For Si (diamond), we look for the share of Si replaced by Ge that gives a density of 2.3 g/cm³ (within 0.1 g/cm³). Calculations with PET-OMat-S in UPET will tell us. Our choice is limited to 0, 12.5, 50, 75 and 100 %. Any other setting is outside what we can compute.

Run one, at 50 %, gives 3.8 g/cm³. We are too high, and one point says nothing about the slope. Next we run at 12.5 %, and get 2.7 g/cm³.

The value improved but has not reached the target. We push on to 0 %. This gives 2.3 g/cm³. This is close enough to the target of 2.3 g/cm³. We stop here.